The question is at which share of W replaced by Ta the formation energy of W3MoS8 (Cm) reaches -1.020 eV/atom, to within 0.008 eV/atom. Calculations with VASP at the PBE+D3(BJ) level are used to answer it. Calculations are, however, available only at 0, 33.3, 66.7 and 100 %, so the answer must be drawn from these settings alone.

At 66.7 %, the calculation yields -1.068 eV/atom. To learn how the value responds, a second calculation is carried out at 33.3 %, the first having come out too low. It yields -1.019 eV/atom. With the target met to within the tolerance, nothing further is required. An interpolation between the calculated points puts the exact value of -1.020 eV/atom at roughly 34.0 %.